At which biaxial strain in the (001) plane does In5As4P (I-4) reach a maximum zone-centre phonon frequency without LO shift of 280.2 cm⁻¹, within 0.6 cm⁻¹? We answer this with SevenNet-0 calculations in SevenNet. Any run has to use one of -2, -1, 0, +1 and +2 %.

Starting at 0 %, the calculation yields 281.5 cm⁻¹.

This lies above the target. A second run at +1 % sets the direction and gives 278.6 cm⁻¹.

The search ends without a match. Between the neighbouring settings 0 % and +1 % the results bracket 280.2 cm⁻¹, but both miss the tolerance. 0 % comes closest at 281.5 cm⁻¹. Interpolating linearly, the target would be reached at about +0.4 %.